### Search among crystals of space group Pmm2 for a target formation energy

The question was which of 8 crystals of space group Pmm2 has a formation energy of -0.73 eV/atom, within 0.03 eV/atom. We calculated the formation energy for one candidate at a time with rVV10 in the unnamed plane-wave code.

The volume per atom of each candidate was already known from earlier calculations and is listed below.

| candidate | volume per atom (Å³) |
|---|---|
| BaPbPCl | 32.13 |
| Mg2ZnSn5O8 | 17.32 |
| SrPbPI | 44.11 |
| MgZn2Sn5O8 | 17.38 |
| SrPbPCl | 38.81 |
| BaPbNCl | 27.73 |
| SrPbPBr | 41.16 |
| BaPbAsCl | 33.24 |

Earlier results had shown that, for crystals of space group Pmm2, the volume per atom and formation energy mostly rise together, a larger volume per atom going with a higher formation energy. This informed the choice.

For SrPbPCl, the first candidate, the result was -0.96 eV/atom. Too low. The next candidate, SrPbPI, had a larger volume per atom of 44.11 Å³ and came out at -0.73 eV/atom. The result was within the tolerance, and the search ended with this crystal.